The question is which of 11 crystals that contain silver has a band gap of 3.01 eV, within 0.10 eV. I calculated the band gap for one candidate at a time, with SCAN0 in VASP. The crystal structures had been relaxed beforehand with HSE06, a different method from the one used here. Below is the mean atomic mass of each candidate, known before the search.

\begin{tabular}{lrr}
\hline
candidate & structure & mean atomic mass (u) \\
\hline
ZnCuAgSiSe4 & I-4 & 72.6 \\
Mg2AlAgS4 & Ama2 & 39.0 \\
MgCuAgSiSe4 & I-4 & 67.5 \\
Mg2AlAgS4 & I-4 & 39.0 \\
Al2CuAgTe4 & P1 & 92.0 \\
AlGaAg2S4 & I-4 & 55.1 \\
Ag2GeS3 & Cmc2\_1 & 64.1 \\
Mg2AlAgS4 & I-42m & 39.0 \\
Ba2AgSbO6 & I4/m & 60.0 \\
AlGaAg2S4 & P222\_1 & 55.1 \\
CuAgHgSiSe4 & I-4 & 89.5 \\
\hline
\end{tabular}

I went by a trend seen in earlier results for crystals that contain silver. Those with a higher mean atomic mass mostly have a smaller band gap. The search began with CuAgHgSiSe4. That gives 1.62 eV. Too low, so I picked Ag2GeS3, whose mean atomic mass is lower at 64.1 u. Its result is 2.55 eV. This falls short. AlGaAg2S4 (I-4) has a lower mean atomic mass, 55.1 u, so I tried it next. It gives 3.65 eV. Joining the last two results with a straight line, the target falls at a mean atomic mass of about 60.3 u. Of the remaining crystals, Ba2AgSbO6 is closest, at 60.0 u. It gives 3.03 eV. That settles it, after four runs in total.